Selecting from crystals that contain copper by maximum zone-centre phonon frequency without LO shift

Given 11 crystals that contain copper, we look for one whose maximum zone-centre phonon frequency without LO shift equals 295.74 cm⁻¹ within 20.00 cm⁻¹, calculating candidates one by one with MACE-MPA-0 in MACE 0.3.16. Earlier calculations give the following values of mean nearest-neighbour distance for the candidates.

```
candidate,structure,mean nearest-neighbour distance (Å)
Cu3Sb2P4,P-43m,2.50
AlIn3Cu4O8,P2/m,1.93
CaNiCuP2,I-4m2,2.47
ZnCuO2,Cm,1.97
SrCuP,P6_3/mmc,2.64
Cu2Si,P-62m,2.50
Al7GaCu4,R3m,2.50
CdCu3SiSnO8,R3m,1.89
Al2CuPt,P2/m,2.61
Al3CoNiCu,Amm2,2.43
NiCu2Pt,Pmm2,2.55
```

In earlier results for crystals that contain copper, crystals with a larger mean nearest-neighbour distance mostly have a lower maximum zone-centre phonon frequency without LO shift. This rule, which applies to crystals that contain copper, directs the search.

The first candidate is AlIn3Cu4O8. Its maximum zone-centre phonon frequency without LO shift comes out as 675.39 cm⁻¹. This result is too high. A crystal with a larger mean nearest-neighbour distance is tried next. That is Al3CoNiCu, with a mean nearest-neighbour distance of 2.43 Å. It gives 359.87 cm⁻¹. Linear estimate from the last two points: a mean nearest-neighbour distance of about 2.53 Å. The closest remaining candidate is NiCu2Pt, at 2.55 Å, which gives 224.90 cm⁻¹. The result is below target, so a smaller mean nearest-neighbour distance is called for. CaNiCuP2 has 2.47 Å and comes out at 313.50 cm⁻¹. The search therefore ends with this crystal.